This entry records the search for a crystal, among 10 sheets that contain hafnium, with an ionisation energy of 5.650 eV, within 0.030 eV. The ionisation energy is calculated with LDA in Quantum ESPRESSO 7.5, one candidate at a time. The calculations start from structures that had already been relaxed at the PBE+D3(BJ) level. The band gap of each candidate is known from earlier calculations and is listed below.

<table>
<tr><th>candidate</th><th>form</th><th>band gap (eV)</th></tr>
<tr><td>HfPtS4</td><td>2 layers</td><td>0.896</td></tr>
<tr><td>HfS2</td><td>5 layers</td><td>0.909</td></tr>
<tr><td>ZrHfSe4</td><td>2 layers</td><td>0.240</td></tr>
<tr><td>ZrHf2S6</td><td>single layer</td><td>1.049</td></tr>
<tr><td>HfSe2</td><td>5 layers</td><td>0.282</td></tr>
<tr><td>HfTiS4</td><td>2 layers</td><td>0.211</td></tr>
<tr><td>HfNCl</td><td>single layer</td><td>2.155</td></tr>
<tr><td>ZrHf3Se4S4</td><td>2 layers</td><td>0.443</td></tr>
<tr><td>Zr3HfSe8</td><td>single layer</td><td>0.317</td></tr>
<tr><td>HfIN</td><td>3 layers</td><td>0.857</td></tr>
</table>

In earlier results for sheets that contain hafnium, those with a larger band gap have, for the most part, a higher ionisation energy. The selection of candidates takes this into account.

The first candidate is HfNCl, whose ionisation energy comes out as 6.406 eV. That is too high, so the next candidate has a smaller band gap: ZrHf2S6, at 1.049 eV. It gives 6.540 eV. With ZrHf2S6, the value departs from the target rather than approaching it, so the band gap cannot be the sole guide. The search is continued. With the value too high, ZrHfSe4 is chosen next for its smaller band gap of 0.240 eV. The calculation returns 5.680 eV. This is close enough to the target of 5.650 eV, and the search concludes with this crystal after three runs.